We had 8 crystals that contain tantalum and wanted one with a shear modulus of 87 GPa, give or take 4 GPa. Each candidate took its own PET-MAD-S 1.6 calculation in UPET, one after the other.

Earlier calculations had already given us the formation energy of all the candidates. They are listed here.

\begin{tabular}{lr}
\hline
candidate & formation energy (eV/atom) \\
\hline
Ta3MoC4 (Pm-3m) & -0.521 \\
TaNbRu6 (P4/mmm) & -0.169 \\
TaNbAsP (Pc) & -0.872 \\
Ta5NbC6 (P-3m1) & -0.727 \\
TaNbPd2 (Pmma) & -0.358 \\
HfTa2SiC4 (P3m1) & -0.204 \\
HfTaVC3 (C2/c) & -0.786 \\
TaVGe (P3m1) & 0.072 \\
\hline
\end{tabular}

Earlier results for crystals that contain tantalum showed that those with a higher formation energy mostly had a lower shear modulus. We used that to guide the choice. The first candidate was Ta3MoC4, and its shear modulus came out as 143 GPa. Since the result was above the target, we moved to a higher formation energy and took TaNbRu6 (-0.169 eV/atom), which gave 86 GPa. That result met the target, and we were done after two runs.